**Search for a target electron affinity among films that contain tin**

Calculations with SCAN in VASP are used to identify, among 11 films that contain tin, a crystal with an electron affinity of 4.4 eV, within 0.1 eV. Candidates are taken one at a time. Before these calculations, the structures had been relaxed with r2SCAN.

For each candidate, the band gap has been determined in earlier calculations:

| candidate | crystal structure | film | band gap (eV) |
|---|---|---|---|
| SiSn(010) | Imm2 | 11.1 Å, H-capped | 0.926 |
| Sn2Pb3S5(010) | C2/m | 11.7 Å | 1.436 |
| Si4GeSn(11-20) | P3m1 | 6.1 Å, H-capped | 1.688 |
| Ba2SnPbO6(100) | I4/m | 11.8 Å | 0.476 |
| Ge2SnN4(010) | P2_1/m | 8.0 Å | 0.426 |
| ZnSnAs2(110) | I-42d | 10.3 Å | 0.460 |
| Cd2Sn3O8(110) | C2/m | 10.9 Å | 1.438 |
| Sr2TiSnO6(100) | I4/m | 11.2 Å | 3.067 |
| Si3Sn(100) | P2/m | 22.8 Å, H-capped | 0.495 |
| KSn2AsBr2(11-20) | P-6m2 | 4.2 Å | 1.408 |
| CdSnAs2(110) | I-42d | 8.6 Å | 0.776 |

Previous results for films that contain tin show band gap and electron affinity varying in opposite directions in most cases, those with a larger band gap having a smaller electron affinity. This was used to direct the search.

Sr2TiSnO6(100) is calculated first and gives 3.5 eV. The result lies below the target, so Si4GeSn(11-20), whose band gap is smaller at 1.688 eV, is calculated next. It yields 3.3 eV. Contrary to the rule of thumb, Si4GeSn(11-20) gives a value further from the target. The band gap is therefore not the sole factor, and the search goes on. Since the result is too low, CdSnAs2(110) is chosen next for its smaller band gap of 0.776 eV. Its calculated value is 4.3 eV. As the result lies within the tolerance, the search ended with this crystal.